Finding the biaxial strain in the (100) plane that gives In2CuAgSe2S2 (P-4) the volume per atom we want

Here we're looking for the biaxial strain in the (100) plane that gives In2CuAgSe2S2 (P-4) a volume per atom of 25.46 Å³, within 0.02 Å³. The calculations are done with PBE in VASP. The runs are limited to -1.6, -0.8, 0, +0.8 and +1.6 %, with nothing in between.

The first run, at 0 %, gives 25.25 Å³. We know that stretching a crystal usually gives it more volume. With the current value too low, the sensible next step is +0.8 %, and that gives 25.36 Å³. A straight line through the last two runs hits the target at about +1.53 %. The nearest setting we can use is +1.6 %, which gives 25.47 Å³. That's within the tolerance of the target, so we can stop here.